Calculations with LDA in VASP determine at which biaxial strain in the (001) plane the density of CdCoSb2S2 (Pm) reaches 6.803 g/cm³ within 0.020 g/cm³. Calculations are available only at -3, -2, -1 and 0 %.

We start at 0 %, which gives 6.679 g/cm³. The value so far is too low. Since stretching a crystal usually lowers its density, the next setting is -2 %, which gives 6.840 g/cm³.

With the target between the values at -2 % and 0 %, the next run is at the intermediate setting -1 %. It gives 6.759 g/cm³. Neither -2 % nor -1 %, which are neighbours among the available settings, gives a result within tolerance, although the target 6.803 g/cm³ lies between their results. Of the two, -2 % is closer, with 6.840 g/cm³. A linear estimate places the target at about -1.5 %.